# Target effective electron mass among crystals that contain potassium

We look among 17 crystals that contain potassium for an effective electron mass of 0.49 mₑ within 0.03 mₑ, calculating one candidate after another with LDA in FLEUR. Before these calculations, the structures were relaxed using PBEsol. Earlier calculations give the minimum direct gap of each candidate:

```
candidate         structure  minimum direct gap (eV)
KLaS2                  R-3m                    2.688
KLaTe2                 R-3m                    2.011
K3BaSe2Br            P4/mmm                    0.814
K2HgF4               I4/mmm                    3.245
KCoO2                  R-3m                    0.988
K2Te           antifluorite                    2.108
K3BaSe2I             P4/mmm                    0.826
KLuTe2                 R-3m                    2.047
KLaZr2O6               Pmm2                    3.392
KH                rock salt                    3.059
KHgTe                  C2/m                    0.463
K2BaS2                P-3m1                    2.681
KLiTe                P4/nmm                    2.347
KPbF3      cubic perovskite                    2.761
KBr               rock salt                    4.115
K2Ag2TeSe              P4mm                    0.394
KTlO                   C2/m                    1.671
```

Earlier results for crystals that contain potassium show that those with a larger minimum direct gap mostly have a larger effective electron mass. This guides the choice.

1. The first run, for K3BaSe2I, gives 0.31 mₑ.
2. Too low, hence KTlO, with minimum direct gap 1.671 eV, which is larger. It gives 0.38 mₑ.
3. A linear estimate places the target near a minimum direct gap of 2.999 eV. Of the remaining candidates, KH (3.059 eV) is closest and yields 0.49 mₑ.

The result meets 0.49 mₑ within the tolerance, and this crystal is the one looked for.